PET-OMat-S calculations in UPET are used to find the strain along [0001] under uniaxial stress that gives La2SeO2 (P-3m1) a volume per atom of 20.756 Å³. A result within 0.020 Å³ counts as a match. Only -2, -1, 0, +1 and +2 % can be used as settings.

The search starts at 0 %. The result there is 20.912 Å³. So far the result is too high. Since stretching a crystal usually gives it more volume, the search moves to −1 %. The value there is 20.830 Å³.

The last two points, joined by a straight line, meet the target at about −1.9 %. The closest setting on offer is −2 %. There the value is 20.750 Å³. The result meets the target within the tolerance. No further runs are needed.